### Minimum direct gap of ZrO2 (P4_2/nmc) and the strain along [001] under uniaxial stress required for a given value

The minimum direct gap of ZrO2 (P4_2/nmc) is to be brought to 6.09 eV, within 0.02 eV, by adjusting the strain along [001] under uniaxial stress. Each run is an HSE06@PBE calculation in GPAW. The geometries were taken from an earlier relaxation with PBEsol. Only the settings -2.4, -1.2, 0, +1.2 and +2.4 % may be used for the runs.

The search begins at 0 %, which gives 6.19 eV.
With the value too high and only one run available, the direction is unknown, and a second run at -1.2 % returns 6.08 eV.
This falls within the tolerance of the target, so the search ends.